Searching among crystals of space group F-43m for a particular bulk modulus

Which of 8 crystals of space group F-43m has a bulk modulus of 293.17 GPa, within 9.00 GPa? I calculated the bulk modulus with PBEsol in ABINIT, one candidate at a time. Earlier calculations already give the formation energy of each candidate, and I have collected them in the table below.

```
candidate,formation energy (eV/atom)
LiMgRhSn,-0.54
TaW2Mo,-0.11
Li2ZnAl,-0.22
LiMgAgSn,-0.30
TaRuW2,-0.04
SnSiO4,-1.99
TaNbW2,-0.07
TiSiO4,-2.95
```

In earlier results for crystals of space group F-43m, a higher formation energy is mostly paired with a higher bulk modulus. I used that pattern to decide which candidate to try.

First up is LiMgAgSn, with a bulk modulus of 58.25 GPa. Falling short of the target, I turned to a crystal with a higher formation energy, TaRuW2 at -0.04 eV/atom. It gives 294.02 GPa. So this is the crystal the search was meant to find.